This search fixes the share of Ga replaced by La for which GaAgO2 (R-3m) reaches a band gap of 2.280 eV, give or take 0.090 eV. Calculations: HSE06, the unnamed code. We can run the calculations only at 0, 33.3, 66.7 and 100 %.

At 100 % the calculation returns 4.204 eV.

At the extreme setting tried first, the value is too high, so only one direction is open. The next run takes 66.7 % and returns 3.217 eV.

From the last two runs a straight line gives roughly 35 %. We take 33.3 % as the nearest setting. Result: 2.251 eV.

The value is close enough to 2.280 eV, so the search closes after three runs.